Which of the crystals that contain carbon meets a set density

Among 9 crystals that contain carbon, one with a density of 1.20 g/cm³, within 0.10 g/cm³, was sought. Candidates were calculated one after another with PET-MAD-S 1.6+D3(BJ) in UPET 0.3.1. Each candidate's mean atomic mass was available in advance and is tabulated here.

\begin{tabular}{lrr}
\hline
candidate & structure & mean atomic mass (u) \\
\hline
NbInC2 & P6\_3mc & 57.94 \\
Rb2PdC2 & P-3m1 & 60.28 \\
SiC & R3m & 20.05 \\
H4CN2O & P2\_12\_12 & 7.51 \\
KSrCO3F & P-6m2 & 29.39 \\
TeH4CN2 & P2\_12\_12 & 21.46 \\
H4SeCN2 & Pmc2\_1 & 15.38 \\
CaCO3 & R-3c & 20.02 \\
MgH6C2 & P2\_1/c & 6.04 \\
\hline
\end{tabular}

Earlier results for crystals that contain carbon showed that those with a higher mean atomic mass mostly had a higher density. This trend guided the choice of candidates.

Candidate 1, H4CN2O, gave a density of 1.51 g/cm³.

The result lay above the target. The next candidate, MgH6C2, had a lower mean atomic mass (6.04 u) and gave 1.23 g/cm³.

This crystal met the target, so the search stopped here.